# Tuning the density of CdSe (zinc blende) through the share of Se replaced by S

To find the share of Se replaced by S at which CdSe (zinc blende) attains a density of 4.889 g/cm³, within 0.040 g/cm³, we performed a series of PBE+D4 calculations with CP2K. Since runs are possible only at 0, 25, 50, 75 and 100 %, the answer is restricted to these values.

Starting at 25 %, we obtain 5.305 g/cm³. As this exceeds the target and the direction of the dependence was not yet known, we made a second run at 75 % and obtained 4.914 g/cm³. This is close enough to the target of 4.889 g/cm³ to fall within the tolerance, which ended the search.